## Finding the share of Ni replaced by Co at which YNi5 (P6/mmm) reaches a target formation energy

To find the share of Ni replaced by Co that brings the formation energy of YNi5 (P6/mmm) to −0.12 eV/atom (tolerance 0.01 eV/atom), we ran a series of PBEsol calculations in Quantum ESPRESSO. Within this study, runs can be made at 0, 20, 60, 80 and 100 % and at no other setting.

Starting from 0 %, we obtain −0.31 eV/atom.

20 % was tried next, because the first run, made at the end of the range of settings, gave a value that was too low and left candidates on one side only. It gave −0.26 eV/atom.

At 80 %, the setting closest to the linear estimate of 76 %, the result is −0.12 eV/atom.

No further settings were tried, as this value falls within the tolerance. The search thus required three runs.